For AlBN2 (Pmmn), the pressure is adjusted until the calculated band gap lies within 0.007 eV of 5.324 eV. All runs use PBE0@PBE in GPAW 26.7.0. The geometries were taken from a prior relaxation with rev-vdW-DF2. Calculations are available only at the following settings: 0, 2, 4 and 6 GPa.

At 0 GPa the calculation yields 5.350 eV. An extreme setting was used first and gave a value above the target. The search is thus confined to the settings on the opposite side, of which 2 GPa is taken next. It yields 5.323 eV. With this result the target of 5.324 eV is reached within the tolerance, and the search stops.